Among 13 crystals of three elements, one with a band gap of 4.0 eV (tolerance 0.3 eV) is sought. Each candidate is calculated separately, PBE0 in VASP 6.6.1. Before the calculations, each structure was relaxed using PBE.

Known mean atomic mass of each candidate:

```
candidate        mean atomic mass (u)
HgPbSe2 (P-4m2)                141.43
MgSnO3 (R-3)                    38.20
Si3GeO8 (P-4)                   23.74
SrTiO3 (I4/mcm)                 36.70
Li8PbO6 (R-3)                   23.91
Cu2PbO2 (C2/c)                  73.26
Al5InN6 (R3)                    27.81
MgHgSe2 (P-4m2)                 95.71
BaTiO3 (P4mm)                   46.64
Nb3Al3N8 (Pm)                   33.69
Sc2AlN3 (P-3m1)                 26.49
AlIn4As5 (I-4)                  86.09
RbAlF4 (P4/mbm)                 31.41
```

Earlier results for crystals of three elements show that those with a higher mean atomic mass mostly have a smaller band gap. This guides the choice of the next candidate.

Al5InN6 is calculated first and gives 4.8 eV.

To bring the value down, MgSnO3 is chosen for its higher mean atomic mass (38.20 u). Result: 4.9 eV.

The rule of thumb fails for MgSnO3: its result moved away from the target. So mean atomic mass is not the only factor. The search goes on. To bring the value down, BaTiO3 is chosen for its higher mean atomic mass (46.64 u). Result: 3.9 eV.

This crystal matches the target within the tolerance, which ends the search after three runs.